Locating a desired band gap among crystals of four elements

Among 13 crystals of four elements, one with a band gap of 1.537 eV, within 0.100 eV, was searched for by calculating candidates one by one with PBEsol+D3 in GPAW 26.7.0. The crystal structures used here had previously been relaxed with PBEsol.

Already known for all candidates, the mean atomic mass is shown below.

| candidate | mean atomic mass (u) |
|---|---|
| ZnCdHg10Te12 (P1) | 154.79 |
| Si2GeSnO8 (Immm) | 31.29 |
| MgZnAl4O8 (F-43m) | 23.26 |
| Al2GaInO6 (Pm) | 33.45 |
| ZnHgSnTe3 (Imm2) | 127.91 |
| Al2Ga6As7P (P3m1) | 64.23 |
| BiSbTe2Se (Imm2) | 132.98 |
| Ba2LiInO4 (P4/mmm) | 57.55 |
| Al2GaInN4 (Cm) | 36.82 |
| SiSnSe2S2 (P1) | 61.48 |
| AgBiPI (R3m) | 118.68 |
| Zn3Cd3SeS5 (P3m1) | 64.39 |
| Rb2InAgF6 (Fm-3m) | 50.76 |

For crystals of four elements, earlier results indicate that the band gap is mostly smaller where the mean atomic mass is higher. This served as a guide in the search.

1. For MgZnAl4O8, the first candidate, the calculated band gap is 4.367 eV.
2. Next, ZnHgSnTe3 was chosen for its higher mean atomic mass of 127.91 u, since the previous value was too high. It yields 0.174 eV.
3. Next, Zn3Cd3SeS5 was chosen for its lower mean atomic mass of 64.39 u, since the previous value was too low. It yields 1.116 eV.
4. Following the linear estimate of about 36.00 u for the mean atomic mass, the next candidate was Al2GaInN4 (36.82 u), which yields 1.715 eV.
5. From the last two results, a straight line meets the target at a mean atomic mass of roughly 45.01 u. Among those left, Rb2InAgF6 is nearest with 50.76 u, and its result is 1.524 eV.

Accordingly, this is the crystal being sought, found after five runs.